This search looks for the biaxial strain in the (001) plane that brings the density of MoSiGe (I4mm) to 7.17 g/cm³. A deviation of up to 0.02 g/cm³ is accepted. All runs use PBE in GPAW. Calculations could be carried out at 0, +1, +2 and +3 % and at no other settings.

Run one is at 0 %, with a result of 7.52 g/cm³. The result so far is too high. It is known that stretching a crystal usually lowers its density. The next run therefore uses +1 %. It gives 7.40 g/cm³. By a linear estimate, the target lies at roughly +2.9 %. The run is made at +3 %, the nearest available setting. It returns 7.17 g/cm³. This value meets the target of 7.17 g/cm³ within the tolerance. The search is complete.